Among 12 crystals of space group Fm-3m, the one with a density of 2.3 g/cm³, within 0.4 g/cm³, was sought. The density was calculated for one candidate at a time with PBE in the unnamed code.

The mean atomic mass of each candidate is already known and is listed below.

| candidate | mean atomic mass (u) |
|---|---|
| TiH6 | 7.70 |
| Ti8H | 42.66 |
| CuH3 | 16.64 |
| NaBe6Hg | 34.71 |
| Fe3Pb | 93.68 |
| PbO3 | 63.80 |
| NaS6 | 30.76 |
| MoSi6 | 37.78 |
| Al7C | 25.11 |
| WMo3 | 117.92 |
| Al3Cl | 29.10 |
| K | 39.10 |

Earlier results for crystals of space group Fm-3m show that those with a higher mean atomic mass mostly have a higher density. This relation was used to guide the choice of candidates. The first candidate is CuH3, whose density was calculated as 5.2 g/cm³. This result is too high, so a candidate with a lower mean atomic mass was taken next: TiH6, with a mean atomic mass of 7.70 u. It gave 2.3 g/cm³. Since the result corresponds to the target of 2.3 g/cm³, this crystal was taken as the one sought.